## Which of the crystals of space group C2/m that contain oxygen has the wanted volume per atom

Among 15 crystals of space group C2/m that contain oxygen, which one has a volume per atom of 12.46 Å³ (within 0.20 Å³)? We compute candidates singly with PBE in VASP. The table below lists the known mean atomic mass of each candidate.

| candidate | mean atomic mass (u) |
|---|---|
| Li2VMn3O8 | 25.54 |
| Mg3CdO4 | 31.17 |
| Ca2ZrTiO6 | 31.52 |
| Zn2CuSnO4 | 47.13 |
| Na2HfCoO4 | 43.42 |
| InCu7O4 | 51.97 |
| LuYSi2O7 | 39.28 |
| HfW3O8 | 71.50 |
| Ba2SnPbO6 | 69.66 |
| Ca2SnTeO6 | 42.25 |
| NaLiCO3 | 14.99 |
| AlInAg2O4 | 52.69 |
| Na2VFeO4 | 27.10 |
| Sc2Ga2SiO8 | 29.65 |
| LaMg2NbO6 | 37.64 |

We let earlier results guide the choice: for crystals of space group C2/m that contain oxygen, the volume per atom is mostly larger where the mean atomic mass is higher.

The first candidate is Li2VMn3O8, and its volume per atom comes out as 10.08 Å³.

We need a higher mean atomic mass and take Zn2CuSnO4, with 47.13 u. It returns 13.32 Å³.

A linear estimate from the last two results suggests a mean atomic mass of roughly 41.40 u. The closest remaining candidate is Ca2SnTeO6 (42.25 u), which yields 13.79 Å³.

With Ca2SnTeO6, the value moves the wrong way, which shows that the mean atomic mass is not the only factor. We keep searching. We need a lower mean atomic mass and take Sc2Ga2SiO8, with 29.65 u. It returns 11.90 Å³.

A straight line through the last two results places the target at a mean atomic mass of about 33.38 u. Among the remaining candidates, Ca2ZrTiO6 comes nearest, with 31.52 u, and gives 12.42 Å³.

With this the target 12.46 Å³ is reached, and this crystal is our answer. The search uses five runs.